### Looking through crystals with the cubic perovskite structure for a crystal of the right lattice parameter a

The task is to pick, from 9 crystals with the cubic perovskite structure, a crystal whose lattice parameter a is 3.7681 Å, within 0.0500 Å. The lattice parameter a is computed with SevenNet-l3i5 in SevenNet 0.13.0, one candidate after another. Each candidate's mean atomic mass is known beforehand and shown below.

| candidate | mean atomic mass (u) |
|---|---|
| BaPbO3 | 78.5 |
| ScAlO3 | 24.0 |
| LaGaO3 | 51.3 |
| KPbCl3 | 70.5 |
| KCuCl3 | 41.8 |
| CsPbF3 | 79.4 |
| MgAgF3 | 37.8 |
| KPbF3 | 60.7 |
| LaFeS3 | 58.2 |

Earlier results show that, for crystals with the cubic perovskite structure, those with a higher mean atomic mass mostly have a larger lattice parameter a. The choice of candidates follows this. First up is KPbCl3, and its lattice parameter a is 5.6964 Å. That is too high, so the next candidate should have a lower mean atomic mass: MgAgF3, with 37.8 u. It gives 3.9866 Å. Since the result is too high, I moved to a crystal with a lower mean atomic mass, namely ScAlO3 (24.0 u), which gives 3.6477 Å. To sum up the three runs: the results and the search rule point to a mean atomic mass somewhere between 24.0 u and 37.8 u for the crystal we want. Looking through the candidates not yet tried, none has a mean atomic mass in that interval. The best result so far remains 3.6477 Å, for ScAlO3.